The task is to find, among 14 crystals of space group Amm2, one whose effective hole mass is 0.507 mₑ to within 0.060 mₑ. Each candidate is calculated separately with PBEsol in VASP. From earlier calculations we know the band gap of each candidate. These values are collected below.

| candidate | band gap (eV) |
|---|---|
| Mg4H7F | 3.74 |
| GeSnO3 | 1.23 |
| MnZn3Te3Se | 0.49 |
| Zn4TeSeS2 | 0.75 |
| HfTiAl4O10 | 3.14 |
| KTi2BiO6 | 2.44 |
| Mg3ZnTeSe2S | 0.78 |
| YSc2Al3N6 | 0.81 |
| Zn4Te3Se | 0.69 |
| CaZr3Pb2O9 | 3.08 |
| In4SiSnO10 | 1.25 |
| Zr2HfSnO8 | 2.87 |
| ZnBe3O4 | 3.53 |
| Ca8BiAs3O2 | 1.07 |

Among crystals of space group Amm2, a larger band gap mostly goes with a larger effective hole mass, according to earlier results. We use this to choose the next candidate. Our first choice is KTi2BiO6, and its effective hole mass is 1.536 mₑ. The result is above the target. We therefore turn to a crystal with a smaller band gap, namely Mg3ZnTeSe2S (0.78 eV), and obtain 0.429 mₑ. From a straight line through the two latest results, we expect the target near a band gap of 0.90 eV. The nearest remaining candidate is YSc2Al3N6, with 0.81 eV, which gives 0.471 mₑ. The search is therefore complete after three runs, and this crystal is the answer.